At which biaxial strain in its plane does the ionisation energy of BiSb3Te2Se4 (single layer) reach 5.548 eV, within 0.008 eV? Calculations with PBE in VASP 6.6.1 answer this. Calculations can be done at -1.6, -0.8, 0, +0.8 and +1.6 % and at no other setting.

Starting at +1.6 %, the result is 5.673 eV.
A value that is too high at the outermost setting leaves a single direction open. The search therefore continues with +0.8 % and obtains 5.640 eV.
A straight line through the last two runs reaches the target at about −1.43 %. The nearest setting available is −1.6 %, which gives 5.506 eV.
A straight line through the two latest results crosses the target near −0.85 %. The closest available setting is −0.8 %, and it yields 5.551 eV.
This agrees with 5.548 eV to within the tolerance, and the search is complete.

The following table gives each of these runs in order of execution.

```
strain (%)  ionisation energy (eV)
1.6                          5.673
0.8                          5.640
−1.6                         5.506
−0.8                         5.551
```